# Finding a crystal with a given electron affinity among films that contain lead

Which of 8 films that contain lead has an electron affinity of 4.25 eV, within 0.03 eV? We calculate the electron affinity for one candidate at a time, with r2SCAN in VASP. We take the structures as relaxed with LDA. The table below shows the band gap for each candidate, taken from earlier calculations.

| candidate | crystal structure | film | band gap (eV) |
|---|---|---|---|
| Pb3TeSeS(11-20) | P3m1 | 8.6 Å | 1.3 |
| SrPb2S3(001) | – | 9 Å, Pb at the surface | 1.4 |
| SnPb2TeSe2(110) | I4/mmm | 9.2 Å | 0.4 |
| Sn2Pb3S5(001) | – | 15 Å, Sn at the surface | 0.7 |
| PbS(001) | – | 15 Å, Pb at the surface | 0.9 |
| PbSe(110) | rock salt | 10.7 Å | 0.2 |
| Pb5SeS4(110) | I4/mmm | 8.8 Å | 1.0 |
| BaSnPbO4(001) | – | 13 Å, Pb at the surface | 2.8 |

For films that contain lead, earlier results link the two properties: when the band gap is larger, the electron affinity is mostly smaller. We choose candidates with this in mind. Candidate one is SnPb2TeSe2(110). The calculation gives 3.60 eV. The result lies below the target. The next candidate needs a smaller band gap. We take PbSe(110) (0.2 eV) and get 4.26 eV. This crystal meets the target. No further calculation is needed.